## Search for a target formation energy among crystals that contain cadmium

The aim is a crystal among 14 crystals that contain cadmium whose formation energy is -2.11 eV/atom, within 0.08 eV/atom. The formation energy is obtained with LDA in Quantum ESPRESSO 7.5 for one candidate after another. The following values of volume per atom come from earlier calculations on the candidates.

| candidate | volume per atom (Å³) |
|---|---|
| Cd2HgF6 (Immm) | 12.8 |
| Cd2TeSe (P3m1) | 30.1 |
| Mg4CdCuO6 (P2/m) | 9.7 |
| ZnCdSe2 (P3m1) | 24.2 |
| AlCd2AgS4 (I-42m) | 21.9 |
| CdNiO2 (P3m1) | 12.8 |
| Zn3CdO4 (Pm-3m) | 10.3 |
| SrMgScCd (P4mm) | 25.7 |
| ZnCdHgS3 (P3m1) | 22.3 |
| InCd2AgSe4 (I-42m) | 26.7 |
| MgCd (R-3m) | 20.4 |
| V2ZnCdO7 (C2) | 12.4 |
| CdZnS2 (P-4m2) | 21.1 |
| Ga5CdP4 (R3m) | 20.7 |

Earlier results for crystals that contain cadmium show that those with a larger volume per atom mostly have a higher formation energy. This trend guided the choice of candidates.

The search starts with Mg4CdCuO6, which gives -2.30 eV/atom.

This is too low, so a crystal with a larger volume per atom is next: V2ZnCdO7, at 12.4 Å³. It gives -2.24 eV/atom.

A straight line through the last two results puts the target at a volume per atom of about 18.3 Å³. MgCd comes nearest among those left, at 20.4 Å³, and gives -0.07 eV/atom.

The result exceeds the target. Cd2HgF6, whose volume per atom is smaller at 12.8 Å³, follows and gives -2.08 eV/atom.

This crystal meets the target of -2.11 eV/atom, so the search stops here.